Locating the pressure at which K2ZrZnO4 (F-43m) attains a given volume per atom

The aim was to find the pressure for which K2ZrZnO4 (F-43m) has a volume per atom of 21.502 Å³, to a tolerance of 0.090 Å³. Calculations were carried out with PBE in Quantum ESPRESSO 7.5. Runs are available at 0, 1.5, 3 and 6 GPa and at no other settings.

The search started at 6 GPa, where the value obtained was 20.648 Å³. The next setting, 1.5 GPa, was selected on physical grounds: the value so far was too low, and pressure lowers the volume per atom. This run gave 21.906 Å³. A linear estimate based on the last two runs places the target near 2.9 GPa. We therefore calculated at 3 GPa, the closest available setting, and obtained 21.440 Å³. With this value inside the tolerance, the search was concluded.